The question is which of 12 crystals of four elements has a density of 3.81 g/cm³, within 0.20 g/cm³. We calculate the density one candidate at a time, with PBEsol in VASP 6.6.1.

For every candidate we already have the mean atomic mass, and the table gives it.

```json
[
  {"candidate": "MgZn2Se2S (I-4m2)", "mean atomic mass (u)": 57.51},
  {"candidate": "ZrTiZn2O6 (R3)", "mean atomic mass (u)": 36.58},
  {"candidate": "AlAg2Pt2As (P4mm)", "mean atomic mass (u)": 117.97},
  {"candidate": "Ca2FeNiO6 (P4/mmm)", "mean atomic mass (u)": 29.07},
  {"candidate": "Ba2CuTeSe6 (I4/m)", "mean atomic mass (u)": 93.96},
  {"candidate": "Al3GaB2N6 (P1)", "mean atomic mass (u)": 21.36},
  {"candidate": "HfCoNi2Si4 (Pm)", "mean atomic mass (u)": 58.39},
  {"candidate": "ZrNbCN (P4/nmm)", "mean atomic mass (u)": 52.54},
  {"candidate": "Mg3ZnSi4As8 (P1)", "mean atomic mass (u)": 53.13},
  {"candidate": "VRuBi2O6 (P4/mmm)", "mean atomic mass (u)": 66.60},
  {"candidate": "KScSn2O6 (Amm2)", "mean atomic mass (u)": 41.75},
  {"candidate": "La2TiSnO6 (R-3)", "mean atomic mass (u)": 54.04}
]
```

For crystals of four elements, earlier results suggest that where the mean atomic mass is higher, the density is mostly higher as well. That points us toward the next candidate. The search begins with La2TiSnO6, whose density turns out to be 6.32 g/cm³. We are above the target, so we move to a lower mean atomic mass and take Ca2FeNiO6 (29.07 u). The result is 4.73 g/cm³. Too high. The next candidate, Al3GaB2N6, has a lower mean atomic mass of 21.36 u and gives 4.01 g/cm³. That matches the target of 3.81 g/cm³, so this crystal is the one sought.